## Setting the mean nearest-neighbour distance of Al3AsP2 (I-4m2) through the choice of biaxial strain in the (110) plane

We look for the biaxial strain in the (110) plane that brings the mean nearest-neighbour distance of Al3AsP2 (I-4m2) to 2.3749 Å, to within 0.0006 Å, with LDA calculations run in CP2K. The available settings are -0.5, 0, +0.5 and +1 %, and no others.

Starting point: 0 %, giving 2.3706 Å.

The current result is too low. Because stretching a crystal usually moves its atoms apart, the step goes to +1 %. It gives 2.3787 Å.

A straight line through the last two runs reaches the target near +0.53 %. The nearest available setting is +0.5 %, which gives 2.3746 Å.

The result is close enough to 2.3749 Å, and the search ends here.